# Matching a required maximum atomic spin moment among films with (110) faces that contain nickel

A maximum atomic spin moment of 3.58 μB, within 0.10 μB, is the target for a search among 12 films with (110) faces that contain nickel. The calculations use PBE in GPAW, one candidate after another. The density of states near the Fermi level of each candidate is known from earlier calculations and is listed below.

```json
[
  {"candidate": "LiMnNi(110)", "crystal structure": "–", "film": "8 Å, Li at the surface", "DOS within 0.2 eV of the Fermi level (states/eV per atom)": 0.712},
  {"candidate": "Co3NiB2(110)", "crystal structure": "Fmm2", "film": "5.4 Å", "DOS within 0.2 eV of the Fermi level (states/eV per atom)": 1.065},
  {"candidate": "NiCuRu(110)", "crystal structure": "I4mm", "film": "7.3 Å", "DOS within 0.2 eV of the Fermi level (states/eV per atom)": 1.307},
  {"candidate": "FeNi2Pt(110)", "crystal structure": "Pmmm", "film": "8.5 Å", "DOS within 0.2 eV of the Fermi level (states/eV per atom)": 1.082},
  {"candidate": "MnFeNi2(110)", "crystal structure": "P4/mmm", "film": "5.6 Å", "DOS within 0.2 eV of the Fermi level (states/eV per atom)": 0.874},
  {"candidate": "CoNiCu(110)", "crystal structure": "I4mm", "film": "5.3 Å", "DOS within 0.2 eV of the Fermi level (states/eV per atom)": 1.199},
  {"candidate": "MnNiSb(110)", "crystal structure": "half-Heusler", "film": "10.4 Å", "DOS within 0.2 eV of the Fermi level (states/eV per atom)": 0.361},
  {"candidate": "MnNi2Ge(110)", "crystal structure": "Heusler", "film": "4.1 Å", "DOS within 0.2 eV of the Fermi level (states/eV per atom)": 0.688},
  {"candidate": "Ni5Pt(110)", "crystal structure": "Pmmm", "film": "8.4 Å", "DOS within 0.2 eV of the Fermi level (states/eV per atom)": 1.676},
  {"candidate": "FeCoNi2(110)", "crystal structure": "Pmm2", "film": "6.1 Å", "DOS within 0.2 eV of the Fermi level (states/eV per atom)": 1.083},
  {"candidate": "MnNi(110)", "crystal structure": "CsCl type", "film": "10.3 Å", "DOS within 0.2 eV of the Fermi level (states/eV per atom)": 0.614},
  {"candidate": "Co2NiIr(110)", "crystal structure": "Pmmm", "film": "4.2 Å", "DOS within 0.2 eV of the Fermi level (states/eV per atom)": 1.461}
]
```

Earlier results for films with (110) faces that contain nickel show that those with a higher density of states near the Fermi level mostly have a smaller maximum atomic spin moment. This guides the choice among the candidates. For the first candidate, MnNiSb(110), the maximum atomic spin moment comes out as 3.74 μB. This is too high, so the next candidate has a higher density of states near the Fermi level: MnNi(110), at 0.614 states/eV per atom. It gives 3.64 μB. Its result meets the target of 3.58 μB within the tolerance, and the search among the crystals ends.